A target volume per atom among crystals that contain arsenic

We look for a volume per atom of 16.04 Å³, within 0.50 Å³, among 13 crystals that contain arsenic. The candidates are calculated one after the other with PET-MAD-S 1.6, run in UPET 0.3.1.

The mean atomic mass is already known for every candidate. It is listed below.

| candidate | structure | mean atomic mass (u) |
|---|---|---|
| AlGaIn4As6 | P3m1 | 84 |
| AlIn4SbAsP3 | Pm | 78 |
| Al5GaAs3P2N | Cm | 42 |
| Ga4SbAs3 | P-43m | 78 |
| Al6AsP5 | Cm | 33 |
| NaMgAs | P4/nmm | 41 |
| GaIn2As2P | P3m1 | 80 |
| AlGa2AsP2 | Imm2 | 51 |
| Li4CuAsF3 | P6/mmm | 25 |
| Cs3BiAs2F18 | P-3 | 46 |
| Sr2Ag2PbAs | P-6m2 | 112 |
| CdSiSbAs | I2_12_12_1 | 84 |
| Li4AsH | I4_1/a | 17 |

A trend from earlier results guides the choice. Among crystals that contain arsenic, those whose mean atomic mass is higher mostly have a volume per atom that is larger. We begin with CdSiSbAs. Its volume per atom comes out as 27.05 Å³. Too high. To bring the value down, we move to a lower mean atomic mass. The next candidate is Li4CuAsF3 with 25 u, and it gives 12.73 Å³. Drawing a straight line through the last two results, we expect the target near a mean atomic mass of 39 u. The closest remaining candidate is NaMgAs at 41 u, and it gives 22.73 Å³. A straight line through the last two results puts the target at a mean atomic mass of about 30 u. Of the crystals left, Al6AsP5 comes nearest, with 33 u. It gives 20.89 Å³. Let us take stock. The results so far, combined with the rule that guided our choices, say that the crystal we seek should have a mean atomic mass between 25 u and 33 u. Checking the list of untried candidates, we find none in this range. The search therefore ends without a find. For comparison, the closest value seen across four runs was 12.73 Å³, for Li4CuAsF3.